### Pressure and the mean nearest-neighbour distance of Rh (fcc)

For Rh (fcc), which pressure gives a mean nearest-neighbour distance of 2.6524 Å, within 0.0010 Å? Each run is a PBEsol calculation in Quantum ESPRESSO. The calculations can be done at 0, 2, 4, 6 and 8 GPa and at no other setting.

The first run is at 0 GPa. It gives 2.6750 Å. Because pressure usually brings the atoms closer together and the current value is too high, the next setting to try is 2 GPa. This yields 2.6691 Å.

Draw a straight line through the last two results. It meets the target at roughly 7.7 GPa. Next run: 8 GPa, giving 2.6526 Å. The result is close enough to the target 2.6524 Å. No further run is needed.